The task is to find a crystal with a density of 4.0 g/cm³, within 0.3 g/cm³. There are 11 crystals of the CsCl type to choose from. We calculate them one by one with PBEsol in VASP 6.6.1.

The table gives the known mean atomic mass of each candidate.

| candidate | mean atomic mass (u) |
|---|---|
| CuPd | 85.0 |
| GaSb | 95.7 |
| TiAl | 37.4 |
| CaBe | 24.5 |
| CoO | 37.5 |
| GaAs | 72.3 |
| InAg | 111.3 |
| NiHg | 129.6 |
| GaN | 41.9 |
| SrO | 51.8 |
| GaP | 50.3 |

Earlier results for crystals of the CsCl type show a pattern. Those with a higher mean atomic mass mostly have a higher density. We use this to choose the next candidate.

The first candidate is GaSb. Its density comes out as 7.2 g/cm³. The result is too high. A crystal with a lower mean atomic mass should help. We choose GaAs, at 72.3 u, and get 6.6 g/cm³. The value is above the target. Next comes GaN, whose mean atomic mass is lower at 41.9 u. The result is 7.1 g/cm³. This goes against our guide. The result for GaN is further from the target. Clearly the mean atomic mass does not decide everything. The search goes on. Since the value exceeds the target, CaBe follows, with a lower mean atomic mass of 24.5 u. It yields 1.9 g/cm³. A linear estimate through the two most recent results gives a mean atomic mass of about 31.5 u. Of the candidates still available, TiAl lies nearest at 37.4 u, and its result is 4.0 g/cm³. With this crystal the search is complete.